### Screening crystals of space group R-3m that contain carbon for a given Drude plasma energy

The aim is to find, among 11 crystals of space group R-3m that contain carbon, one with a Drude plasma energy of 2.238 eV, to within 0.100 eV. Candidates are calculated one after another with PBEsol, using GPAW 26.7.0.

Here are the volumes per atom of all candidates, taken from earlier calculations.

\begin{tabular}{lr}
\hline
candidate & volume per atom (Å³) \\
\hline
ZrVC2 & 10.66 \\
ZrTiC2 & 11.31 \\
ZrHfC2 & 12.50 \\
TiNbC2 & 10.46 \\
Ti2C & 12.84 \\
TiTaC2 & 10.48 \\
ZrAlC2 & 11.30 \\
Hf2CO & 12.01 \\
Sc2C & 17.24 \\
TaVC2 & 9.95 \\
TiVC2 & 9.33 \\
\hline
\end{tabular}

Among crystals of space group R-3m that contain carbon, a larger volume per atom has mostly gone with a lower Drude plasma energy in earlier results. The search uses this to pick candidates.

The first candidate is ZrTiC2, with a Drude plasma energy of 3.385 eV.

Above the target. Next is Ti2C, with a volume per atom of 12.84 Å³, which is larger. The calculation gives 3.665 eV.

Contrary to the rule of thumb, Ti2C lands further from the target. The volume per atom is clearly not all that counts. We continue. Since the value lies above the target, we take Sc2C, whose volume per atom is larger at 17.24 Å³. Its result is 2.281 eV.

This crystal is the one that was looked for, so the search stops here.